The minimum direct gap of 9 crystals that contain caesium is computed candidate by candidate at the HSE06 level in the unnamed plane-wave code until a value of 3.35 eV within 0.06 eV is obtained. All calculations were carried out on structures previously relaxed with PBE.

The table below lists the previously known mean atomic mass of each candidate.

```
candidate,structure,mean atomic mass (u)
CsAgAuCl3,Ama2,90.68
CsLuTi2O6,Amm2,49.96
Cs2LiPb3I9,P-3m1,135.76
CsAgO,I4/mmm,85.59
Cs4TaBiCl12,R-3m,74.83
CsBiO2,C2/c,93.47
CsLiTa2O6,Fm-3m,59.77
CsRb4Ca2As3,I4/mmm,77.97
Cs2NaPb3I9,P-3m1,136.83
```

The choice of candidates is guided by earlier results for crystals that contain caesium, in which those with a higher mean atomic mass mostly show a smaller minimum direct gap. Cs2LiPb3I9 is calculated first and gives 2.01 eV. Since this result is too low, a crystal with a lower mean atomic mass is selected next: CsBiO2, with 93.47 u, which gives 3.38 eV. The target of 3.35 eV is thus met by this crystal, and no further candidates were examined.